### Adjusting biaxial strain in the (010) plane to reach a set mean nearest-neighbour distance for Y2SiGeO7 (Cm)

Task: find the biaxial strain in the (010) plane at which the mean nearest-neighbour distance of Y2SiGeO7 (Cm) reaches 1.7918 Å, within 0.0005 Å. Calculations use PBE in VASP. The available settings are limited to -1.5, -0.75, 0, +0.75 and +1.5 %, and no runs are possible in between.

The first run, at 0 %, gives 1.7952 Å. Status: the value is too high. It is known that stretching a crystal usually moves its atoms apart. Setting -0.75 % lies on the side this indicates, and its result is 1.7926 Å. Correct direction, insufficient step. Continuing to -1.5 % gives 1.7902 Å. No available setting meets the target. Settings -1.5 % and -0.75 % are adjacent and bracket 1.7918 Å, yet both miss it by more than the tolerance. Closest result: -0.75 %, with 1.7926 Å. A straight line between the two results crosses the target near -1.00 %.